Mg3Zn4CdO8 (Pm): reaching a target minimum direct gap by varying the biaxial strain in the (001) plane

The question here is at which biaxial strain in the (001) plane the minimum direct gap of Mg3Zn4CdO8 (Pm) reaches 1.81 eV, within 0.01 eV. Calculations with r2SCAN in VASP answer it. One thing to be aware of is that the setting cannot be varied freely. Runs are possible at -1.2, 0, +1.2 and +2.4 % and at no other values.

I started at 0 %, which gives 1.94 eV.
That is too high, and one run alone does not tell which way to go, so the second run is at -1.2 %. It gives 1.95 eV.
Moving this way made things worse. Going back to the other side, at +1.2 %, gives 1.88 eV.
This is closer, but still short of the target. So I went on to +2.4 %, which gives 1.81 eV.
This result is within the tolerance, which ends the search.